# A worked example: the volume per atom of GaAs (zinc blende) as a function of the strain along [110] under uniaxial stress

Suppose we need the volume per atom of GaAs (zinc blende) to be 22.88 Å³, to within 0.03 Å³. At which strain along [110] under uniaxial stress does that happen? Calculations with PBEsol in GPAW can tell us. In this tutorial, the only settings we can run are -2.4, -1.2, 0, +1.2 and +2.4 %.

As a first run, we take +2.4 %. This gives 23.30 Å³. So far the value is too high. Since stretching a crystal usually gives it more volume, the next setting should lie on the side this points to, so we try 0 %. It gives 23.03 Å³. A straight line through the last two runs reaches the target at about −1.3 %. The nearest available setting is −1.2 %, which gives 22.88 Å³. This result is close enough to the target of 22.88 Å³, and the search stops here after three runs.